## Finding the pressure that gives NiSi2 (fluorite) a chosen minimum optical phonon frequency

The question now is at which pressure the minimum optical phonon frequency of NiSi2 (fluorite) reaches 309.15 cm⁻¹, to within 2.00 cm⁻¹. I answer it with PBE calculations in CP2K. I can only run the calculation at 0, 2, 4, 6 and 8 GPa, so I will restrict the search to these settings.

To start, I take 0 GPa and get 300.89 cm⁻¹.

Since the first run sat at the edge of the range and fell short, I can only move in one direction. I take 2 GPa and obtain 309.17 cm⁻¹. This is close enough. The answer is 2 GPa, where the value is 309.17 cm⁻¹.